Zn6Te2Se3S (P3m1): adjusting pressure to reach a target lattice parameter a

This search concerns Zn6Te2Se3S (P3m1): which pressure gives a lattice parameter a of 4.048 Å, within 0.006 Å? Each run is a PW91 calculation in VASP. Only the settings 0, 1.5, 3 and 4.5 GPa are available, so the search is limited to these values.

First setting: 0 GPa. Result: 4.130 Å. The current value is too high. From physics, pressure usually shortens the lattice parameters. That points us to 1.5 GPa, and the run gives 4.093 Å. A straight line through the last two runs reaches the target at about 3.3 GPa. The nearest available setting is 3 GPa, which gives 4.060 Å. We keep going in the same direction, to 4.5 GPa, since the last step did not go far enough. The result is 4.030 Å. The search stops here. The results for 3 GPa and 4.5 GPa, adjacent settings, enclose the target of 4.048 Å, but neither is close enough. We record 3 GPa, with 4.060 Å, as the closest, and estimate by linear interpolation that the target would be reached at about 3.6 GPa.

Below is the full list of runs, kept in the order in which they were done.

| pressure (GPa) | a (Å) |
|---|---|
| 0 | 4.130 |
| 1.5 | 4.093 |
| 3 | 4.060 |
| 4.5 | 4.030 |